## Which biaxial strain in the (001) plane gives Cs2PtI6 (Fm-3m) the wanted in-plane stress

Search log for Cs2PtI6 (Fm-3m): which biaxial strain in the (001) plane gives an in-plane stress of 0.16 GPa, with a tolerance of 0.04 GPa? Each point is an r2SCAN calculation in VASP 6.6.1. Available settings for the runs: -2.4, -1.2, +1.2 and +2.4 %, and no others.

A first run is made at -1.2 % and gives -0.22 GPa. Because more stretching needs more tensile stress, a value that is too low means stepping toward +2.4 %. Result: 0.29 GPa. Drawing a straight line through the two latest results puts the target at about +1.5 %, so +1.2 % is used as the nearest available setting. Result: 0.16 GPa. That is within tolerance, so the search stops here.